At which biaxial strain in the (001) plane does the volume per atom of Li5GaTeN2 (P4/mmm) come to 15.191 Å³, within 0.030 Å³? This is answered by PBEsol calculations carried out in VASP 6.6.1. The settings available for runs are limited to -1, -0.5, 0, +0.5 and +1 %.

Starting at 0 %, the result is 15.437 Å³. It is known that stretching a crystal usually gives it more volume. With the current value too high, -0.5 % was therefore chosen next, and 15.307 Å³ was obtained. A linear estimate from the last two runs puts the target near -0.95 %. At -1 %, the closest setting available, 15.178 Å³ is obtained. This is within the tolerance, and the search ends.